Search over biaxial strain in the (0001) plane for TiSe2 (CdI2 type): the Fermi velocity should come to 4.27 ×10⁵ m/s within 0.03 ×10⁵ m/s. Calculations: LDA, ABINIT. Structures were relaxed beforehand with PBE+D3(BJ). Calculations can be done at 0, +1, +2 and +3 % only.

Initial setting +2 % gives 3.80 ×10⁵ m/s. Below target. To find the direction, a second run at +1 %: 4.04 ×10⁵ m/s. A straight line through the last two runs reaches the target at about 0.0 %. Nearest available setting: 0 %, giving 4.25 ×10⁵ m/s. This meets the target within the tolerance, and no further runs are needed.

The runs described so far, in the order they were made:

```
strain (%),mean Fermi velocity (×10⁵ m/s)
2,3.80
1,4.04
0,4.25
```